Here we search for the strain along [1-100] under uniaxial stress that gives Te (P3_121) a volume per atom of 31.951 Å³, with a tolerance of 0.030 Å³, by running LDA calculations in CP2K 2026.2. Runs are available at -1.2, 0, +1.2 and +2.4 % and at no other settings.

We start at 0 % and get 32.116 Å³.

Our current value is too high. Because stretching a crystal usually gives it more volume, the next run uses −1.2 %, and the result is 31.949 Å³. This lies within the tolerance, so we are done.